We seek, among 9 crystals of space group P-3m1, one with a maximum atomic spin moment of 4.2 μB (tolerance 0.2 μB). Candidates are calculated one by one with PBE in VASP 6.6.1.

Earlier calculations give the mean nearest-neighbour distance of each candidate, listed below.

| candidate | mean nearest-neighbour distance (Å) |
|---|---|
| Cs2MnPtI6 | 3.12 |
| Gd2O3 | 2.33 |
| LaYTi2O6 | 2.06 |
| TiCrTe2 | 2.81 |
| ZnCu2SiO4 | 1.87 |
| NaLiNi4O6 | 2.04 |
| TiMnSb2 | 2.75 |
| Mn2Pd | 2.69 |
| Ba3SrMn4O12 | 2.11 |

Earlier results for crystals of space group P-3m1 show that those with a larger mean nearest-neighbour distance mostly have a larger maximum atomic spin moment. This guides the choice. Starting with LaYTi2O6, the calculated maximum atomic spin moment is 0.1 μB. The result is too low, so a crystal with a larger mean nearest-neighbour distance comes next: TiCrTe2, with a mean nearest-neighbour distance of 2.81 Å. It gives 3.5 μB. Below target, so the next candidate has a larger mean nearest-neighbour distance. This is Cs2MnPtI6, at 3.12 Å, giving 4.3 μB. That matches the target within the tolerance, and the search is complete after three runs.